At which pressure does the band gap of TiSiO4 (P2/c) reach 2.560 eV, within 0.004 eV? Calculations with PBEsol in Quantum ESPRESSO 7.5 answer this. Only the values 0, 4, 8 and 16 GPa can be sampled in the calculations.

The first run, at 4 GPa, gives 2.543 eV. The result is below the target. A single run cannot show the direction, so the next run is at 8 GPa. It gives 2.518 eV. A straight line through the last two runs reaches the target at about 1.3 GPa. The nearest available setting is 0 GPa, which gives 2.558 eV. This value is close enough to the target. The search is complete after three runs.